Among 12 crystals of space group Fm-3m, the search looks for a transverse speed of sound of 1.7 km/s, allowing 0.1 km/s. Each candidate is calculated separately with PBEsol in Quantum ESPRESSO.

Each candidate has a volume per atom from earlier calculations. These are listed below.

```
candidate  volume per atom (Å³)
HfTiPb2O6                  12.9
Ba2MgWSe6                  25.9
Ba2ScTaO6                  13.7
AlIr7                      14.0
Mg2RuH6                     7.9
NaSbF6                     18.7
Cu6AuPt                    12.5
Na2TaNbO6                  12.3
Rb2MnF6                    16.9
Sr2TiMnO6                  11.2
CuAg7                      16.1
NbVIr6                     14.2
```

For crystals of space group Fm-3m, earlier results link a larger volume per atom to a lower transverse speed of sound in most cases. Candidates are chosen with this in mind. The search starts with Na2TaNbO6, which gives 4.5 km/s. The value is too high. The candidate NaSbF6 has a larger volume per atom, 18.7 Å³, and its result is 1.7 km/s. With this result inside the tolerance, the crystal is identified and the search is complete after two runs.